The question addressed here is which strain along [001] under uniaxial stress gives NiRuMo6 (Pm-3) a mean nearest-neighbour distance of 2.5066 Å, to within 0.0020 Å. Runs are carried out with PET-OMat-S in UPET 0.3.1. Runs may be carried out at -4.5, -3, -1.5 and 0 %, and at no other settings.

A first calculation at 0 % returns 2.5175 Å. The value so far is too high. Since stretching a crystal usually moves its atoms apart, the next setting lies on the side this indicates, and -3 % gives 2.4953 Å. On a linear estimate from the two most recent runs, the target lies near -1.5 %. A run at -1.5 %, the nearest available setting, gives 2.5068 Å. This is within tolerance of the target, so the search ends here.